## Finding the share of O replaced by S that gives MgO (rock salt) the wanted band gap

At which share of O replaced by S does MgO (rock salt) have a band gap of 4.8 eV? We accept a deviation of 0.1 eV. The calculations use PBE+D3(BJ) in Quantum ESPRESSO 7.5. The available settings are 0, 25, 50 and 100 %. No other values can be used.

First we calculate at 25 %. This gives 3.9 eV. The result is below the target. To find the direction, we run at 50 %. This gives 3.3 eV.

Wrong direction. We go to the other side, to 0 %, and get 4.8 eV. We are close enough to 4.8 eV now, so we stop. In total we made three runs.